Calculations with PBEsol, run in GPAW, are used to find the biaxial strain in the (110) plane at which Ba2TiSnO6 (P4/mmm) has a minimum direct gap of 2.717 eV to within 0.020 eV. The choice of setting is confined to -3, -1.5, 0, +1.5 and +3 %.

The first run, at 0 %, gives 2.922 eV.

Too high, but a single run cannot show which way to go. A second run at −3 % gives 2.980 eV.

The last step increased the distance from the target. A run at +1.5 %, on the other side, gives 2.727 eV.

This is within the tolerance, so the search ends.